Which of 13 crystals that contain cadmium has a band gap of 0.69 eV, within 0.10 eV? The band gap is calculated for one candidate at a time with r2SCAN in the unnamed code. The geometries come from an earlier relaxation with PBE.

For every candidate, the mean atomic mass is known in advance:

```
candidate      structure  mean atomic mass (u)
ScInCdO4             R3m                    48
Cd3TeS2             P3m1                    88
Cd4Pd3              C2/m                   110
Cd4Co3              C2/m                    89
Cd10Te8SeS            Cm                   113
Zn2CdHgSe4          Pmm2                    95
Zn3Cd3Te5S          Pmmm                   100
Li4Mg2ZnCdAg8       P2/m                    70
V2Cd2O7             C2/m                    40
NaCdAsO4            Pnma                    39
Cd3Hg2SeS4           R3m                    95
Cd4SiGeO8            I-4                    48
Ga2CdTe4             I-4                   109
```

For crystals that contain cadmium, previous calculations show a trend: as the mean atomic mass rises, the band gap mostly falls. A higher mean atomic mass therefore suggests a smaller band gap.

Starting with Ga2CdTe4, we obtain a band gap of 1.48 eV. Too high. The next candidate should have a higher mean atomic mass, so we take Cd10Te8SeS (113 u). Its result is 0.73 eV. This result lies within the tolerance, which identifies the crystal being searched for.